Using PBEsol in VASP 6.6.1, the electronic permittivity is calculated for candidates from a set of 11 crystals that contain tellurium, one after another, until one reaches 7.4 within 0.2. From earlier calculations, the band gap is known for every candidate. The values are shown below.

```
candidate         band gap (eV)
SrPtTeO6 (P312)             2.2
NaPTeH2O3 (Cm)              2.8
BeTe (wurtzite)             2.1
MgTe (rock salt)            0.4
Mg2TeSe (P-4m2)             1.9
BaTeO4 (I4_1/a)             2.5
Ca2MgTe3 (P-3m1)            1.5
Mg6TeSeO12 (R-3)            2.6
Li2Ga2TeO3 (C2)             1.9
KNaTe (P4/nmm)              2.0
Mg2TeS (Pmn2_1)             1.7
```

In earlier results for crystals that contain tellurium, those with a larger band gap mostly had a lower electronic permittivity. The search relies on this trend when choosing candidates. The search begins with SrPtTeO6, and the calculation gives 4.5. Since the result is below the target, a crystal with a smaller band gap is chosen next. This is Mg2TeS, whose band gap is 1.7 eV, and its result is 5.1. The result lies below the target, so the search turns to MgTe, whose band gap of 0.4 eV is smaller. Its calculated value is 8.9. This is too high, so the next candidate should have a larger band gap: Ca2MgTe3, with 1.5 eV. It gives 7.4. This is close enough to the target of 7.4, and the search among the crystals ends here.